Screening crystals that contain selenium for a target density

Using UPET with PET-MAD-S 1.6, candidates from 11 crystals that contain selenium are calculated one by one until one has a density of 6.31 g/cm³ within 0.10 g/cm³.

Listed below: the known mean atomic mass of all candidates.

| candidate | structure | mean atomic mass (u) |
|---|---|---|
| Cd6TeSe2S3 | P3m1 | 88.0 |
| In2CuAsSe2 | I-4m2 | 87.7 |
| PtSe | rock salt | 137.0 |
| LuCuSeS | I4_1md | 87.4 |
| Hf2Sn2TeSe2S5 | P1 | 86.7 |
| CdSnPbSe3 | P3m1 | 112.5 |
| Ge4SeS3 | R-3m | 58.2 |
| Na2Ga2Te3Se | Fmm2 | 80.9 |
| Cd2TeSe | P-6m2 | 107.8 |
| Zn6Cd2SeS7 | Cm | 57.5 |
| Zn5Te3Se2 | R3m | 86.8 |

Among crystals that contain selenium, earlier results show that a higher mean atomic mass mostly goes with a higher density, and the choice follows this.

1. Starting with Na2Ga2Te3Se gives 4.87 g/cm³.
2. Below target, so the search moves to a higher mean atomic mass: Cd6TeSe2S3 at 88.0 u gives 5.23 g/cm³.
3. Drawing a straight line through the last two points suggests a mean atomic mass of roughly 109.3 u, so Cd2TeSe (107.8 u) is next. It gives 6.94 g/cm³.

Search closed without a match. Based on the results so far and the rule guiding the search, the wanted crystal should have a mean atomic mass between 88.0 u and 107.8 u, but no untried candidate falls in that range. The closest result was that of Cd2TeSe, at 6.94 g/cm³.